The lattice parameter a of BaSi2 (CdI2 type) should come to 3.9818 Å, within 0.0030 Å. I searched for the share of Ba replaced by Sc that does this, using PBEsol in the unnamed code. Keep in mind that the settings are limited to 0, 11.11, 16.67 and 25 %.

I began with a run at 11.11 %. It came out at 4.0115 Å. That is too high. One run doesn't tell which way to go, so I ran a second one at 25 %. It gave 3.9831 Å. This lies within the tolerance of the target. The search took two runs.